The question for SrIn2S4 (Cccm) is at which share of In replaced by Al its band gap reaches 2.57 eV, within 0.09 eV. We answer it with WC calculations in GPAW. The crystal structures used here had been relaxed beforehand with PBE. The calculations can only be run at the following settings: 0, 25, 50, 75 and 100 %.

The first run, at 100 %, gives 3.75 eV.

Since the first run, made at the end of the range, gave a value that was too high, every setting that could lower it lies on the same side. We take 50 % next and find 2.60 eV.

The result therefore meets the target of 2.57 eV within the tolerance, and we end the search.